## WMoS4 (single layer): determination of the share of S replaced by Se required for a specified band gap

The task is to find the share of S replaced by Se at which the band gap of WMoS4 (single layer) reaches 1.677 eV, to within 0.010 eV. Calculations with PBEsol in Quantum ESPRESSO 7.5 are used to answer it. Calculations can only be run at the following settings: 0, 25, 50, 75 and 100 %.

Starting at 25 %, the value obtained is 1.810 eV. Too high, and the direction is not yet known, so a second point was taken at 50 %, giving 1.676 eV.

The value falls within tolerance, which concludes the search after two runs. By interpolation between the runs, the value would be exactly 1.677 eV at roughly 49.8 %.